Among 11 films with (010) faces, the aim is an ionisation energy of 5.006 eV (tolerance 0.040 eV). Candidates are calculated one by one using PBE in VASP 6.6.1.

Below, each candidate is given with its band gap from prior calculations.

```
candidate        crystal structure    film  band gap (eV)
BaAg2SnSe4(010)               I222  11.6 Å            1.1
Mg4Te3Se(010)                   Cm  11.3 Å            2.5
CdHg4TeSe4(010)               Imm2   9.0 Å            0.6
AlGa5As6(010)                   Cm  18.3 Å            0.8
TiSnPb2O6(010)                Amm2   4.0 Å            1.5
InSbTe3(010)                    Cc   8.2 Å            0.9
ZnCd2Te2S(010)                  Cm   6.6 Å            1.6
Ge3TeSeS(010)                   Cm  10.0 Å            0.7
SiGe2C3(010)                    Cm   6.4 Å            0.3
GaInN2(010)                 Pmc2_1   5.9 Å            0.9
TiGeO4(010)                   Cmmm   9.8 Å            0.7
```

Prior data on films with (010) faces link a larger band gap with a higher ionisation energy in most cases. This relation directs the search. Starting with InSbTe3(010), we obtain an ionisation energy of 5.303 eV. The result exceeds the target. We turn to Ge3TeSeS(010), whose band gap is smaller at 0.7 eV, and obtain 4.979 eV. With the target of 5.006 eV met, this crystal is the one sought, found after two runs.